**Locating the number of layers at which PtS2 (CdI2 type) attains a given band gap**

The aim here is to find the number of layers for which PtS2 (CdI2 type) has a band gap of 0.53 eV, within 0.06 eV, using PBE+D3(BJ) calculations in GPAW 26.7.0. Runs are limited to 1, 2, 3 and 4 layers, and no intermediate settings are available.

The first run, at 4 layers, gives 0.38 eV.

A value that is too low at the outermost setting leaves only one direction for the search. The next run therefore used 3 layers, and the value obtained was 0.53 eV.

The result is within the tolerance of the target value, so no further runs are needed.